### Search for the pressure at which MgZnF4 (I4_1/amd) reaches a target volume per atom

Which pressure gives MgZnF4 (I4_1/amd) a volume per atom of 9.945 Å³, within 0.030 Å³? This is determined with PBE+D3 in SIESTA. No settings other than 0, 2.5, 5 and 7.5 GPa are available for runs.

First run at 0 GPa: 10.498 Å³. The value so far is too high. Since pressure lowers the volume per atom, the next run uses 2.5 GPa, which gives 10.280 Å³. A linear estimate through the last two results gives about 6.3 GPa. Nearest available is 7.5 GPa: 9.933 Å³. That is close enough to the target, so the search stops here.